Search among 10 crystals that contain gallium for an effective hole mass of 0.58 mₑ (tolerance 0.07 mₑ). Each candidate run separately, PBE in Quantum ESPRESSO 7.5. Earlier calculations give the following band gap for the candidates.

```
candidate	structure	band gap (eV)
Li4AlGa2InO8	C2	2.83
Y2Sc4Al3GaIn2N12	C2	1.65
AlGa2P3	I-4m2	1.68
Y2Sc2GaN5	R3m	0.44
Ga2InAsP2	I-4m2	0.52
GaAlP2	Pmc2_1	1.46
ZnGaInTe4	I-4	0.89
Al3Ga2As5	I-4m2	0.99
Ga3AlN4	Pm	2.23
Sc2AlGa3In2O12	R3	2.82
```

Guide for the search: in earlier results for crystals that contain gallium, effective hole mass mostly rises with band gap, a larger band gap going with a larger effective hole mass.

Run 1, Y2Sc4Al3GaIn2N12: effective hole mass 0.48 mₑ. Below target, so larger band gap next: Ga3AlN4, band gap 2.23 eV, gives 0.56 mₑ. Accepted as the crystal looked for. Total: two runs.